I wanted one of 17 films with (110) faces with an electron affinity of 4.60 eV, within 0.10 eV. The candidates were calculated one by one with LDA in CP2K. The crystal structures were relaxed beforehand with a different method, PBEsol. From earlier calculations we already know the band gap of every candidate:

| candidate | crystal structure | film | band gap (eV) |
|---|---|---|---|
| Si4PN3O2(110) | – | 9 Å, P at the surface | 1.827 |
| Sc2GaInN4(110) | P4/mmm | 9.0 Å | 0.195 |
| AlGaInSb2P(110) | C222_1 | 5.7 Å | 0.654 |
| NaTlGeF6(110) | F-43m | 11.7 Å | 5.073 |
| CsBrF(110) | I4/mmm | 6.1 Å | 2.594 |
| ZnS(110) | zinc blende | 17.0 Å | 2.148 |
| LaSO(110) | Cmce | 8.0 Å | 1.806 |
| YN(110) | rock salt | 6.9 Å | 0.909 |
| ScN(110) | rock salt | 6.3 Å | 0.815 |
| GaN(110) | zinc blende | 9.5 Å | 1.554 |
| MgZn2O3(110) | – | 9 Å, Mg at the surface | 0.680 |
| InCuSe2(110) | I-42d | 10.2 Å | 0.500 |
| YAl2N3(110) | Cmc2_1 | 10.0 Å | 2.091 |
| Sc2Si2O7(110) | C2/m | 15.2 Å | 3.978 |
| La2YCu3O6(110) | C2/m | 7.2 Å | 2.331 |
| Ge(110) | Ia-3 | 7.4 Å, H-capped | 0.592 |
| InCuTe2(110) | I-42d | 6.5 Å | 0.260 |

Earlier results for films with (110) faces show that a larger band gap mostly goes with a smaller electron affinity, so that's a useful guide for picking the next candidate.

First up: Ge(110), with an electron affinity of 3.58 eV.

The value falls short, so the search moves to a smaller band gap. InCuTe2(110), with 0.260 eV, comes out at 4.72 eV.

That's too high, so next is a crystal with a larger band gap: InCuSe2(110), at 0.500 eV. It gives 4.64 eV.

This one meets the target of 4.60 eV, so the search ends here after three runs.